The task is to find, among 9 crystals of space group C222, a crystal whose minimum direct gap is 4.7 eV within 0.1 eV. We use SCAN in VASP and calculate one candidate after the other. Before these calculations, all structures were relaxed with PBEsol.

For every candidate, the mean atomic mass is known in advance. Here are the values:

```
candidate,mean atomic mass (u)
Si2SnO6,30
ZrSi2O6,27
ZrHfSi2O8,38
TiSi2O6,22
HfTi3O8,38
Si2CO6,18
WMo2Si6,60
HfSi2O6,37
Ge2SnO6,40
```

To choose the next candidate, we use a trend seen in earlier results for crystals of space group C222: those with a higher mean atomic mass mostly have a smaller minimum direct gap.

1. Starting with WMo2Si6, we get a minimum direct gap of 0.8 eV.
2. Too low. Next is Si2SnO6, whose mean atomic mass is lower, at 30 u. Its result is 3.9 eV.
3. Drawing a straight line through the last two points, we expect the target at a mean atomic mass of about 22 u. We pick TiSi2O6, whose mean atomic mass of 22 u is nearest, and get 4.8 eV.

The result is within the tolerance, and this crystal is the one the search was after.